This search aimed to find, among 11 antimony-doped crystals, one whose substitution energy came within 0.300 eV of 6.292 eV. Each candidate was calculated in turn with r2SCAN using the unnamed plane-wave code. The distance to the site's neighbours of each candidate was already known from earlier calculations and is listed below.

| candidate | crystal structure | defect | mean distance to neighbours (Å) |
|---|---|---|---|
| Hf3N4 | I-43d | Sb-doped, cell of 28 atoms | 2.39 |
| In2Ag2Se3S | C2 | Sb-doped, cell of 32 atoms | 2.74 |
| Al4SeC2S | I-4 | Sb-doped, cell of 64 atoms | 2.58 |
| CdPb3Te4 | R-3m | Sb-doped, cell of 32 atoms | 3.12 |
| HfN | rock salt | Sb-doped, cell of 54 atoms | 2.32 |
| Cd5HgS6 | P3m1 | Sb-doped, cell of 36 atoms | 2.75 |
| TiTaCN | R3m | Sb-doped, cell of 28 atoms | 2.23 |
| Al2Ga2AsPN2 | P2 | Sb-doped, cell of 32 atoms | 2.51 |
| HgTe | P3_221 | Sb-doped, +2.25% biaxial strain in the (0001) plane, cell of 24 atoms | 2.71 |
| HfSiO4 | I4_1/amd | Sb-doped, cell of 48 atoms | 1.93 |
| ZnSiN2 | Pna2_1 | Sb-doped, cell of 32 atoms | 2.05 |

In selecting candidates, I relied on the trend found earlier for antimony-doped crystals: those with a larger distance to the site's neighbours mostly showed a lower substitution energy.

The calculation for Sb-doped HgTe, the first candidate, gave 0.918 eV.

To bring the value up, the search moved to a smaller distance to the site's neighbours: Sb-doped ZnSiN2, with 2.05 Å, gave 6.575 eV.

This crystal therefore matched the target of 6.292 eV, and the search was complete after two runs.